Calculations (PBEsol, Quantum ESPRESSO) are used to find at which biaxial strain in the (0001) plane the mean nearest-neighbour distance of ScGaBi2O6 (R-3) equals 2.0501 Å, to within 0.0020 Å. No settings other than -3, -2, -1 and 0 % can be run.

Starting at 0 %, a value of 2.0825 Å is found. Result so far: too high. It is known that stretching a crystal usually moves its atoms apart. Accordingly, -1 % was run next and gave 2.0723 Å. The last two runs, joined by a straight line, put the target near -3.2 %. At -3 %, the nearest available setting, 2.0493 Å is obtained. This falls within the tolerance, so no further settings were tried.